## Screening films with (110) faces that contain selenium for a target surface energy

The aim is to find, among 11 films with (110) faces that contain selenium, a crystal whose surface energy is 0.24 J/m² to within 0.02 J/m². Candidates are calculated one after another using PET-MAD-S 1.6 in UPET. Values of the mean nearest-neighbour distance, known from earlier calculations, are listed for all candidates below.

```
candidate,crystal structure,film,mean nearest-neighbour distance (Å)
SiSe2(110),I-42d,10.6 Å,2.2270
ZrSnSe4(110),Imma,10.9 Å,2.5868
AlAgSe2(110),I-42d,10.7 Å,2.4188
InCuSe2(110),I-42d,8.2 Å,2.4174
Pb2TeSe(110),P4mm,9.5 Å,2.9614
CdSe(110),zinc blende,4.3 Å,2.5719
PdAsSe(110),P2_13,12.9 Å,2.4349
Pb2SeS(110),P4/mmm,9.0 Å,2.9407
IrSnSe(110),P2_1/c,8.6 Å,2.4815
CuSe(110),zinc blende,3.8 Å,2.2743
InAgSe2(110),I-42d,10.7 Å,2.5753
```

Earlier results for films with (110) faces that contain selenium show that those with a larger mean nearest-neighbour distance mostly have a lower surface energy. This relation guides the choice of the next candidate.

For the first candidate, AlAgSe2(110), the surface energy comes out as 0.43 J/m². Since the value exceeds the target, the next candidate has a larger mean nearest-neighbour distance. This is InAgSe2(110) (2.5753 Å), which yields 0.33 J/m². The last value being too high, ZrSnSe4(110) follows, with a larger mean nearest-neighbour distance of 2.5868 Å. It returns 0.37 J/m². Against expectation, ZrSnSe4(110) gives a value further from the target. Mean nearest-neighbour distance evidently does not decide the outcome alone, and the search proceeds. Being too high, the last result points to a larger mean nearest-neighbour distance. Pb2SeS(110), with 2.9407 Å, is calculated next and gives 0.31 J/m². The value lies above the target. Moving to a larger mean nearest-neighbour distance, the next choice is Pb2TeSe(110) (mean nearest-neighbour distance: 2.9614 Å), with the result 0.24 J/m². With this result inside the tolerance, the crystal is identified and the search stops.